## Mean nearest-neighbour distance of PtPI (single layer) as a function of biaxial strain in its plane

For PtPI (single layer), the mean nearest-neighbour distance depends on the biaxial strain in its plane. Using r2SCAN in GPAW, we search for the biaxial strain in its plane that gives 2.578 Å, within 0.002 Å. Consider only 0, +1, +2 and +4 %, since runs at any other setting are not possible here.

A first calculation at 0 % gives 2.562 Å.

The value so far is too low. Since stretching a crystal usually moves its atoms apart, the next setting is +2 %. It gives 2.577 Å.

This meets the target of 2.578 Å within the tolerance. The search ends after two runs.